Here are 9 crystals of space group Pm. We want one whose minimum direct gap comes to 0.312 eV, within 0.070 eV. Candidates are calculated one after another with revTPSS in VASP. The geometries used here were relaxed in advance with PBEsol.

We already know the mean atomic mass of all candidates. Here it is:

| candidate | mean atomic mass (u) |
|---|---|
| TaNbAs2O8 | 46 |
| SiGe2SnO8 | 35 |
| AlGaIn2N4 | 48 |
| AlGaIn2P4 | 56 |
| YAlGa2N4 | 39 |
| Ga3InAs3P | 72 |
| SiGeSn2O8 | 39 |
| K2TaNbO6 | 45 |
| AlGaIn2As4 | 78 |

The choice of candidates draws on a trend seen in crystals of space group Pm. There, a higher mean atomic mass mostly goes with a smaller minimum direct gap. First up is SiGe2SnO8, with a result of 1.928 eV. That is too high, so the next candidate should have a higher mean atomic mass. The choice is Ga3InAs3P, whose mean atomic mass is 72 u. It gives 0.357 eV. This crystal matches 0.312 eV closely enough. The search is over.